### Hunting for a particular electron affinity among sheets that contain bismuth

Calculations with r2SCAN in VASP 6.6.1, made one candidate at a time, are used to find which of 9 sheets that contain bismuth reaches an electron affinity of 4.911 eV, within 0.030 eV. Before any of these values were calculated, the structures were relaxed using PBE+D3(BJ). Earlier calculations already give the band gap of each candidate, as the table below shows.

```
candidate            form  band gap (eV)
Bi2Te2Se     single layer           1.20
Bi2Se3       single layer           1.27
BiSb3Te6     single layer           1.03
Bi2TeSe2         3 layers           0.91
BiSb3Te2Se4      2 layers           0.70
LaBiS2O          2 layers           0.83
MnBiSbTe4        2 layers           0.56
BiSbS3       single layer           1.04
Bi2Te3           2 layers           0.79
```

Among sheets that contain bismuth, a larger band gap has usually gone hand in hand with a larger electron affinity. That pattern steers the search. Beginning with MnBiSbTe4, we obtain an electron affinity of 3.938 eV. That is too low, so the next candidate should have a larger band gap: Bi2Se3, with 1.27 eV. It gives 4.927 eV. This crystal is the one the search set out to find.